## Searching crystals that contain gallium for a target mean nearest-neighbour distance

We search 9 crystals that contain gallium for a mean nearest-neighbour distance of 2.58 Å, allowing 0.02 Å. One candidate at a time is calculated with LDA in GPAW.

The mean atomic mass of each candidate is already known and is listed below.

\begin{tabular}{lrr}
\hline
candidate & structure & mean atomic mass (u) \\
\hline
Ga2TlP3 & I-4m2 & 72.79 \\
Ga2GeTe & R3m & 84.92 \\
GaB2P3 & I-4m2 & 30.71 \\
Ga2SeS & P-6m2 & 62.62 \\
TiNbGa2 & Pmmm & 70.05 \\
Ga2IrRu & Heusler & 108.18 \\
GaAlAs2 & R3m & 61.64 \\
GaAgTe2 & I-42d & 108.20 \\
GaAgO2 & R-3m & 52.40 \\
\hline
\end{tabular}

Earlier results hold a useful trend for crystals that contain gallium. Their mean nearest-neighbour distances mostly rise with their mean atomic masses, so a higher mean atomic mass points to a larger mean nearest-neighbour distance, and this guides the choice.

1. For the first candidate, Ga2TlP3, the result is 2.40 Å.
2. The result is too low. With a higher mean atomic mass of 108.18 u, Ga2IrRu is next and gives 2.58 Å.

Its value matches the target of 2.58 Å within the tolerance, so this is the crystal we were looking for.